Finding a crystal with a given volume per atom among crystals of space group Pmn2_1

The task is to find, among 11 crystals of space group Pmn2_1, one with a volume per atom of 18.7 Å³ to within 0.7 Å³. I run rev-vdW-DF2 in Quantum ESPRESSO 7.5 for one candidate after another.

The table below lists the mean atomic mass of each candidate, which is already known.

```
candidate  mean atomic mass (u)
NbBrN                      62.3
Ge2TeSe                    88.0
Pb2TeSe                   155.2
MoSO6                      28.0
Sn2TeSe                   111.0
MoTeO6                     39.9
Ge2TeS                     76.2
GeSnSeS                    75.6
Sn2SeS                     87.1
SnS                        75.4
In2TeSe                   109.1
```

In earlier results for crystals of space group Pmn2_1, the volume per atom was mostly larger when the mean atomic mass was higher. This guides the search. For GeSnSeS, the first candidate, the volume per atom comes out as 24.0 Å³. Too high, so I move to a lower mean atomic mass and pick MoTeO6 (39.9 u). The result is 12.3 Å³. The straight line through the last two results crosses the target at a mean atomic mass near 59.4 u. The nearest candidate still open is NbBrN, with 62.3 u, and its result is 21.4 Å³. I did not find a suitable crystal. Based on the results and the guiding rule, the target of 18.7 Å³ calls for a mean atomic mass between 39.9 u and 62.3 u, and the candidates not yet computed all lie outside that range. Over three runs, the closest result was for NbBrN, with 21.4 Å³.